We ask which of 9 crystals of four elements has a band gap of 0.8 eV, within 0.1 eV. We compute the band gap for one candidate at a time with MVS in VASP. Before computing these properties, we relaxed each structure with HSE06. Each candidate is listed with its known mean atomic mass.

| candidate | mean atomic mass (u) |
|---|---|
| Ca2RuBiO6 (Fm-3m) | 48.6 |
| AgTeCN (R3m) | 65.4 |
| RuPb2BiO6 (Fm-3m) | 82.0 |
| ZnGaCuS3 (Cm) | 49.1 |
| MgSiSbAs (I2_12_12_1) | 62.3 |
| MgTaVO6 (Cm) | 39.1 |
| Rb2KNb3O9 (P3m1) | 42.2 |
| MgVPO6 (Cm) | 22.5 |
| Al2CuAuS4 (I-4) | 55.3 |

Previous results on crystals of four elements indicate that the band gap is mostly smaller where the mean atomic mass is higher. The search relies on this trend.

MgTaVO6 is calculated first. The result is 2.9 eV.

The result is too high. We therefore pick a crystal with a higher mean atomic mass: AgTeCN, at 65.4 u. It gives 2.5 eV.

The value lies above the target, so we move to a higher mean atomic mass. RuPb2BiO6 has 82.0 u and gives 0.0 eV.

A total of three runs did not yield the wanted crystal. The search rule, together with these results, points to a mean atomic mass between 65.4 u and 82.0 u. None of the untried candidates has a mean atomic mass within these bounds. The result closest to the target was that of RuPb2BiO6, at 0.0 eV.